This section searches 10 crystals of space group F-43m for a band gap of 2.28 eV, with a tolerance of 0.20 eV. The band gap of each candidate is computed in turn with GPAW at the PBEsol level. Before the calculations, the structures were relaxed using PBE. The mean atomic mass of each candidate is already known and is listed below.

```
candidate	mean atomic mass (u)
MgSc4ZnO8	28
MnGaPtRu	105
BaSrHfTiO6	55
RbIO4	46
GeCO4	25
TiCo4W	78
ZrSiO4	31
BaCaYPO6	39
InCuIr4O8	77
BaNaHfBiO6	64
```

The choice was guided by earlier results for crystals of space group F-43m, in which a higher mean atomic mass mostly comes with a smaller band gap.

The first calculation is for ZrSiO4 and gives 5.00 eV.

The value exceeds the target. Next is InCuIr4O8, whose mean atomic mass is higher, at 77 u. The result is 0.00 eV.

A straight line through the last two results puts the target at a mean atomic mass of about 56 u. Of the candidates left, BaSrHfTiO6 comes nearest, with 55 u, and it gives 2.39 eV.

The result matches the target of 2.28 eV, so this is the crystal sought. The search took three runs.